**A crystal with the chosen maximum zone-centre phonon frequency without LO shift among crystals of space group I-42d**

I am looking for a crystal among 13 crystals of space group I-42d whose maximum zone-centre phonon frequency without LO shift is 314 cm⁻¹, within 10 cm⁻¹. Each candidate is calculated in turn with r2SCAN in the unnamed plane-wave code. The following table shows the volume per atom of the candidates, as obtained in earlier calculations.

| candidate | volume per atom (Å³) |
|---|---|
| InAgS2 | 24.622 |
| ZnSnSb2 | 31.544 |
| ZnGeSb2 | 28.463 |
| TlAgSe2 | 29.258 |
| SiPbP2 | 22.677 |
| ZnGeP2 | 19.899 |
| GaAlP2 | 20.418 |
| ZnGeAs2 | 22.546 |
| InAuS2 | 24.164 |
| GaCuSe2 | 21.813 |
| ScCuSe2 | 24.210 |
| GaAgTe2 | 30.699 |
| GaAgSe2 | 24.873 |

Earlier results for crystals of space group I-42d show that those with a larger volume per atom mostly have a lower maximum zone-centre phonon frequency without LO shift. This guides the choice of the next candidate.

ScCuSe2 is calculated first and gives 285 cm⁻¹. Below target. The next choice is SiPbP2, with a smaller volume per atom of 22.677 Å³, giving 491 cm⁻¹. The last two results, on a straight line, call for a volume per atom near 23.994 Å³. InAuS2 comes closest with 24.164 Å³ and gives 312 cm⁻¹. So this is the crystal that fits the target of 314 cm⁻¹. The search ends after three runs.